PBEsol calculations with GPAW locate the thickness of a film with (111) faces giving CdF2 (fluorite) an electron affinity of 5.313 eV (tolerance 0.004 eV). Structures were relaxed beforehand with PBE. The accessible settings are restricted to 9.5, 12.7, 15.9 and 19 Å.

A first calculation at 12.7 Å yields 5.360 eV. Too high, but the trend is not yet known. A second run at 15.9 Å yields 5.386 eV. The direction was wrong. On the opposite side, at 9.5 Å, the result is 5.314 eV. This is within tolerance of the target, and no further runs are needed.